**Screening crystals with the cubic perovskite structure for a target minimum direct gap**

Task: find which of 13 crystals with the cubic perovskite structure has a minimum direct gap of 2.0 eV, within 0.2 eV. The minimum direct gap is calculated for one candidate at a time, with r2SCAN in VASP 6.6.1. The input structures had already been relaxed using PBEsol.

The mean atomic mass of each candidate is already known:

| candidate | mean atomic mass (u) |
|---|---|
| KMgF3 | 24.08 |
| PbTiO3 | 60.61 |
| SrHfO3 | 62.82 |
| LiTaO3 | 47.18 |
| MgTiO3 | 24.03 |
| KZnF3 | 32.29 |
| NaTaO3 | 50.39 |
| AgNbO3 | 49.75 |
| KTaO3 | 53.61 |
| CsSnI3 | 126.46 |
| KNbO3 | 36.00 |
| LaScO3 | 46.37 |
| NaMgF3 | 20.86 |

For crystals with the cubic perovskite structure, earlier results show a trend: those with a higher mean atomic mass mostly have a smaller minimum direct gap. The search uses this.

LaScO3 is calculated first and gives 3.3 eV. The result is above target. We move to a higher mean atomic mass and pick PbTiO3 (60.61 u). Result: 1.9 eV. This is the crystal in question, and the search is done.